At which share of Hg replaced by Mg does the lattice parameter a of HgTe (zinc blende) reach 6.496 Å, within 0.004 Å? This is answered by calculations with PBEsol in the unnamed code. We can perform runs at 0, 25, 50, 75 and 100 %, but at no other settings.

We begin at 50 %, which yields 6.473 Å.

The result falls short of the target. With only one run the direction is unclear, so 25 % is tried as a second point and gives 6.494 Å. With this the target of 6.496 Å is met within the tolerance, and the search is complete.